What pressure puts the minimum direct gap of Al2GaSb3 (P3m1) at 1.122 eV? Within 0.010 eV is good enough. We try settings one by one with rSCAN in GPAW 26.7.0. One thing to know: the crystal structures came from an earlier relaxation with PBEsol. The choices are 0, 1, 2, 3 and 4 GPa. Those are the only settings we can run.

First run: 1 GPa. Result: 0.976 eV.

We're below the target. Which way to move? One run can't say. So we try 2 GPa, and get 1.051 eV.

Draw a straight line through the last two runs. It hits the target at about 2.9 GPa. The nearest setting we can use is 3 GPa. There we get 1.121 eV.

Close enough to 1.122 eV. We can stop.

Here is the full list of runs, in the order they were done.

```
pressure (GPa)	minimum direct gap (eV)
1	0.976
2	1.051
3	1.121
```